The target is a band gap of 3.011 eV, with a tolerance of 0.100 eV. The candidates are 8 crystals that contain antimony. The band gap comes from revTPSS calculations in VASP, one crystal at a time. The formation energies of the candidates come from earlier calculations. They are as follows.

| candidate | structure | formation energy (eV/atom) |
|---|---|---|
| Rb3SbBr6 | Fm-3m | -1.3880 |
| Ga3InSb4 | P-43m | -0.0656 |
| B2SbN | P3m1 | 0.7972 |
| Al4SbAs2P | R3m | -0.3509 |
| In5Sb4As | R3m | -0.0500 |
| Li2TaSbO6 | R-3 | -2.1913 |
| Na3SbS4 | I-43m | -0.8417 |
| K3SbBr6 | Fm-3m | -1.3495 |

The choice is guided by earlier results for crystals that contain antimony. In these, a higher formation energy mostly comes with a smaller band gap.

1. First candidate: B2SbN, with a band gap of 0.000 eV.
2. The result is below the target. The next candidate should have a lower formation energy. K3SbBr6, at -1.3495 eV/atom, gives 3.015 eV.

This crystal is the one sought. The search ends.